We look for the biaxial strain in the (001) plane that brings the minimum direct gap of CeO2 (fluorite) to 2.076 eV, to within 0.003 eV, calculating with PBEsol in GPAW 26.7.0. Calculations were possible only at -1, -0.5, 0, +0.5 and +1 %.

The search begins at −0.5 %, with a result of 2.071 eV. That is too low, and one run does not tell us which way to go, so a second run follows at −1 %. It gives 2.085 eV. The search ends without a match. The target of 2.076 eV falls between the results for the neighbouring settings −1 % and −0.5 %, but both miss it by more than the tolerance. Of the two, −0.5 % comes closest with 2.071 eV, and a straight line between them meets the target at about −0.68 %.